# Selecting by effective hole mass among crystals that contain bismuth

Among 10 crystals that contain bismuth, I wanted to find one with an effective hole mass of 0.61 mₑ, allowing 0.05 mₑ. Rather than calculating all of them, I computed the effective hole mass with r2SCAN+D3(BJ) in the unnamed code for one candidate after another.

For each candidate I already have the band gap from previous calculations, which the following table lists.

```
candidate    structure  band gap (eV)
Bi4I3Br             Cm          0.914
Bi2Te3             R3m          0.591
Bi4Te2SeS3          Pm          1.286
BiSbSe2S          P2/m          0.327
BiTeBr            Pnma          1.485
Bi4Te4SeS         P2/m          0.580
BiSb3Se4S2          Pm          0.389
Mg2BiSb3O12       Cmm2          1.233
Bi3SbTe6            Cm          0.593
NbBiC2          P6_3mc          0.558
```

To choose among the candidates, I rely on a trend seen in earlier results for crystals that contain bismuth: where the band gap is larger, the effective hole mass is mostly larger as well.

The first candidate is Bi4Te4SeS, with an effective hole mass of 0.20 mₑ. This is too low, so I turned to a crystal with a larger band gap: Bi3SbTe6, whose band gap is 0.593 eV. It gives 0.15 mₑ. The result for Bi3SbTe6 moved away from the target, contrary to the rule of thumb, so the band gap is evidently not all that matters. I continue the search nonetheless. As the value is too low, I went on to Bi4I3Br, whose band gap of 0.914 eV is larger. The calculation gives 0.61 mₑ. This is the crystal I was looking for, so the search ends here, after three runs.